# Determination of the biaxial strain in the (010) plane that sets the volume per atom of Si11Ge5 (Pm)

Target: a volume per atom of 20.5 Å³ for Si11Ge5 (Pm), within 0.1 Å³. Variable: biaxial strain in the (010) plane. Method: Tersoff in LAMMPS. Only the settings -2, -1, 0, +1 and +2 % are accessible to the calculations.

Run 1 is made at 0 %. Result: 20.8 Å³.

With the result too high, the search turns to the side indicated by physics: stretching a crystal usually gives it more volume. Accordingly, -1 % is run next and returns 20.5 Å³. The value is within the tolerance. The search ends.